**The Fermi velocity of Co2Pd (CdI2 type) as we varied the biaxial strain in the (0001) plane**

We wanted to find the biaxial strain in the (0001) plane at which Co2Pd (CdI2 type) had a Fermi velocity of 4.032 ×10⁵ m/s, give or take 0.020 ×10⁵ m/s. For that we ran PBE in GPAW. Before any of this, the crystal structures had been relaxed with PBEsol. Only the settings -3, -2, -1 and 0 % are admissible for the calculations.

The first run, at 0 %, gave 3.887 ×10⁵ m/s. That first run, at the outermost setting, gave a value that was too low. Nothing lay past it, so we went the other way to -1 %, and the result was 3.981 ×10⁵ m/s. From the last two runs, a linear estimate gave about -1.5 %. We could not run exactly there, so we took -2 % and got 4.097 ×10⁵ m/s. In the end no setting worked. The target of 4.032 ×10⁵ m/s lay between the results for -2 % and -1 %, which were neighbours, but neither result fell within the tolerance. The closer one was -1 %, with 3.981 ×10⁵ m/s. A straight line between the two results reached the target at about -1.4 %.

To keep track, we put all of those runs into one table, in the order we ran them.

```
strain (%)  mean Fermi velocity (×10⁵ m/s)
0                                    3.887
-1                                   3.981
-2                                   4.097
```